We looked among 13 mercury-doped crystals that contain oxygen for one whose substitution energy came to 8.1 eV, within 0.3 eV, calculating one candidate after another with PBEsol in VASP 6.6.1.

The table below shows the distance to the site's neighbours for every candidate, taken from earlier calculations.

```
candidate,crystal structure,defect,mean distance to neighbours (Å)
NaAgH2O2,P2_12_12,"Hg-doped, cell of 36 atoms",2.43
LuCu2O4,I4_1/a,"Hg-doped, cell of 28 atoms",2.23
AlInCdO4,R3m,"Hg-doped, +1.5% biaxial strain in the (0001) plane, cell of 28 atoms",2.30
AlCuSi2O6,C2/c,"Hg-doped, cell of 40 atoms",2.30
Al3GaO6,R3,"Hg-doped, cell of 40 atoms",2.23
ZnAg2SiO4,Pc,"Hg-doped, cell of 32 atoms",2.25
AlGaO3,R-3,"Hg-doped, cell of 40 atoms",2.23
LiTaO3,R3c,"Hg-doped, cell of 40 atoms",2.55
InGaZnO4,R3m,"Hg-doped, cell of 28 atoms",2.15
Al2AsPO8,I-4,"Hg-doped, cell of 24 atoms",2.14
Na3AgO,Pm-3m,"Hg-doped, cell of 35 atoms",3.33
NaIO2F2,Cmcm,"Hg-doped, cell of 24 atoms",2.54
MgAlInO4,R3m,"Hg-doped, cell of 28 atoms",2.16
```

The choice of candidates drew on a pattern seen earlier in mercury-doped crystals that contain oxygen: where the distance to the site's neighbours was larger, the substitution energy was mostly lower.

1. The calculation for Hg-doped Na3AgO, the first candidate, gave −0.7 eV.
2. Since the value was below the target, Hg-doped NaAgH2O2 was tried next, with a smaller distance to the site's neighbours of 2.43 Å. The result was 0.5 eV.
3. The result fell short, so a crystal with a smaller distance to the site's neighbours came next. Hg-doped Al2AsPO8, at 2.14 Å, gave 9.0 eV.
4. The last two points, on a straight line, placed the target at a distance to the site's neighbours of about 2.17 Å. Among those left, Hg-doped MgAlInO4 with 2.16 Å came closest. Its result was 8.2 eV.

That was close enough to 8.1 eV, so this crystal was the one the search had been looking for. It took four runs.